The question is which of 12 crystals of space group Imm2 that contain arsenic reaches a mean nearest-neighbour distance of 2.641 Å within 0.020 Å. Each candidate gets its own PET-OMat-S calculation in UPET 0.3.1. Each candidate is listed with its mean atomic mass, known beforehand.

```
candidate,mean atomic mass (u)
Al3Sb2As,66.6
In5As4P,90.5
AlGa2As2N,55.0
NbVAsP,62.4
Al3Ga2As3P2,50.7
Ga5As4N,66.2
Al5Ga2InAs2N6,38.9
Al7As2P3N2,32.8
In5As2P3,81.7
B3SbAs2,50.7
AlIn2Sb2As,95.8
AlGa2Sb2As,80.8
```

I rely on a trend seen in earlier results for crystals of space group Imm2 that contain arsenic: those with a higher mean atomic mass mostly have a larger mean nearest-neighbour distance. The first candidate is Al3Ga2As3P2, and its mean nearest-neighbour distance comes out as 2.419 Å. To bring the value up I go to a higher mean atomic mass: Al3Sb2As at 66.6 u gives 2.560 Å. The last two results define a straight line that reaches the target at a mean atomic mass of about 75.7 u. Of the candidates not yet calculated, AlGa2Sb2As (80.8 u) is closest, and its result is 2.563 Å. Too low, so I move to a higher mean atomic mass and pick In5As4P (90.5 u). The result is 2.642 Å. This crystal meets the target within the tolerance, and I stopped after four runs.